# Minimum direct gap across crystals that contain germanium

Using vdW-DF-C09 in SIESTA, candidates from 11 crystals that contain germanium are calculated one after the other until one has a minimum direct gap within 0.100 eV of 0.968 eV. Structures were relaxed beforehand with PBEsol. Below, each candidate with its mean atomic mass, which is known beforehand.

<table>
<tr><th>candidate</th><th>mean atomic mass (u)</th></tr>
<tr><td>TaAlGe2O6 (Fm-3m)</td><td>45</td></tr>
<tr><td>AlCuGeSe4 (I-4)</td><td>68</td></tr>
<tr><td>Si14GeSn (P-42m)</td><td>37</td></tr>
<tr><td>MgGeO2 (P3m1)</td><td>32</td></tr>
<tr><td>MgCdGe2O4 (R3m)</td><td>43</td></tr>
<tr><td>Si2GeN4 (P2_1/m)</td><td>26</td></tr>
<tr><td>SiGeO4 (P-42_1m)</td><td>27</td></tr>
<tr><td>Si2Ge (P-3m1)</td><td>43</td></tr>
<tr><td>LuTaGe2O6 (Fm-3m)</td><td>60</td></tr>
<tr><td>SiGeO4 (P2_1)</td><td>27</td></tr>
<tr><td>SiGe2SnO8 (P-1)</td><td>35</td></tr>
</table>

Guiding the choice: in earlier results for crystals that contain germanium, those with a higher mean atomic mass mostly had a smaller minimum direct gap.

A first calculation on SiGeO4 (P2_1) returns 4.097 eV. The result lies above the target, so the search moves to a higher mean atomic mass. LuTaGe2O6, at 60 u, gives 1.202 eV. The linear estimate from the last two results is a mean atomic mass of about 63 u. Of the crystals left, AlCuGeSe4, at 68 u, is nearest, and it gives 1.016 eV. That matches the target within tolerance, and the search ends with this crystal.